We search 9 films with (110) faces for an ionisation energy of 4.95 eV within 0.10 eV, running PBEsol in VASP 6.6.1 on one candidate after another.

We already know the band gap of each candidate from earlier calculations, listed here.

| candidate | crystal structure | film | band gap (eV) |
|---|---|---|---|
| Ti2N2O(110) | Cmc2_1 | 15.4 Å | 2.1 |
| K2SiF6(110) | Fm-3m | 5.7 Å | 6.9 |
| HfPtSn2Te8(110) | – | 11 Å, Hf at the surface | 0.3 |
| BN(110) | zinc blende | 14.0 Å | 2.4 |
| HfTiO4(110) | Pmc2_1 | 3.6 Å | 3.8 |
| CaV2O6(110) | C2/m | 3.4 Å | 2.7 |
| Cs2SnCl6(110) | Fm-3m | 11.0 Å | 2.7 |
| HfSiO4(110) | F-43m | 5.8 Å | 0.9 |
| BaS(110) | rock salt | 20.2 Å | 1.5 |

Among films with (110) faces, those with a larger band gap mostly have a higher ionisation energy, according to earlier results. We use this to choose the next candidate.

1. Starting with K2SiF6(110), we obtain 8.28 eV.
2. Above target. Next comes CaV2O6(110), with a smaller band gap (2.7 eV), and the result is 7.15 eV.
3. The result exceeds the target. We move to a smaller band gap and take HfPtSn2Te8(110) (0.3 eV), which yields 4.90 eV.

This crystal meets the target of 4.95 eV, so the search ends after three runs.